# Finding the right biaxial strain in the (111) plane for a chosen volume per atom in InAs (rock salt)

Calculations with PBEsol, run in VASP 6.6.1, are used to find the biaxial strain in the (111) plane that brings the volume per atom of InAs (rock salt) to 22.77 Å³, allowing 0.02 Å³ either way. The calculations can only be run at a fixed set of settings, however: -0.8, 0, +0.8 and +1.6 %.

Starting at 0 %, we obtain 22.60 Å³. So far the value is too low. Since stretching a crystal usually gives it more volume, the next setting to try is +1.6 %, which gives 22.91 Å³. On a straight line through the last two points, the target falls at about +0.88 %. The closest setting we can use is +0.8 %, and it yields 22.76 Å³. Close enough to the target of 22.77 Å³, that result ends the search.